Using FLEUR with PBE, candidates among 16 crystals of four elements are calculated one by one until one has an effective hole mass of 1.8 mₑ, within 0.1 mₑ.

Earlier calculations give the minimum direct gap of each candidate:

| candidate | structure | minimum direct gap (eV) |
|---|---|---|
| LaAl2BiO6 | R32 | 2.8 |
| ZrHfTiO6 | P3m1 | 2.0 |
| YTl2AuCl6 | Fm-3m | 2.5 |
| ZnPbTeSe | P3m1 | 1.4 |
| HfGaN2F | P-6m2 | 1.5 |
| TaNbAg2O6 | R3 | 2.1 |
| NaCaIn3P4 | P-43m | 0.5 |
| TiPbSO2 | P4mm | 1.5 |
| NaLi4Ag3S4 | P-43m | 1.1 |
| ScGaIn2O6 | R3 | 2.4 |
| CdPbTeSe | Pmm2 | 1.3 |
| AlBSbAs | R3m | 1.1 |
| AlBPN | P3m1 | 1.3 |
| Zr4Co4Sb3As | P-43m | 1.3 |
| BaSrMg4Sb4 | P-3m1 | 1.4 |
| YSc6InN8 | Cmmm | 0.5 |

Choice of candidate uses a trend from earlier results: among crystals of four elements, those with a larger minimum direct gap mostly have a larger effective hole mass.

1. The first calculation, for CdPbTeSe, gives 0.6 mₑ.
2. The result lies below the target. The next candidate therefore has a larger minimum direct gap: YTl2AuCl6, at 2.5 eV, which gives 0.8 mₑ.
3. The result is below target. Next comes LaAl2BiO6, whose minimum direct gap is larger at 2.8 eV, and it gives 1.8 mₑ.

It meets the target of 1.8 mₑ. This is the crystal sought.